Task: find the biaxial strain in the (010) plane at which the volume per atom of Y2HSe2I (Pmm2) reaches 23.3 Å³, within 0.1 Å³. Each run calculates the volume per atom with PBEsol in Quantum ESPRESSO 7.5. Calculations can be run at -3, -1.5, 0, +1.5 and +3 % and at no other settings.

A first run at −1.5 % yields 22.7 Å³.
It is known that stretching a crystal usually gives it more volume. As the value so far is too low, +1.5 % is chosen next and yields 23.9 Å³.
Drawing a straight line through the last two runs puts the target at about 0.0 %. The run at 0 %, nearest to it, gives 23.3 Å³.
The run at 0 % gives 23.3 Å³, which meets the target of 23.3 Å³. The search took three runs.